You wanted to know at which biaxial strain in the (0001) plane Ba2LaIrO6 (R-3) has a density of 7.267 g/cm³, to within 0.009 g/cm³. I ran PBE in SIESTA 5.4.2 at several settings to find out. For the setting itself, the options are limited to -2.4, -1.2, 0, +1.2 and +2.4 %.

The first run, at 0 %, gave 7.216 g/cm³.

With the current value too low, and given that stretching a crystal usually lowers its density, the sensible next step was −1.2 %. It produced 7.272 g/cm³.

With that, the target of 7.267 g/cm³ is met within the tolerance, and the search is done.